Question: at which pressure does the density of TiSi2 (Fddd) reach 4.25 g/cm³, within 0.01 g/cm³? We answer this with PBEsol calculations in the unnamed code. The list of possible settings is fixed: 0, 2, 4 and 6 GPa. Runs at other settings are not possible.

The first run, at 0 GPa, gives 4.18 g/cm³. The search stands at a value that is too low. It is known that pressure raises the density. Following that, the next setting is 4 GPa. It gives 4.28 g/cm³. A straight line through the last two runs reaches the target at about 2.8 GPa. The nearest available setting is 2 GPa, which gives 4.23 g/cm³. The search ends without a match. The target, 4.25 g/cm³, falls between the results for the neighbouring settings 2 GPa and 4 GPa. Both miss it by more than the tolerance. 2 GPa comes closest, at 4.23 g/cm³. Interpolating linearly gives about 2.8 GPa.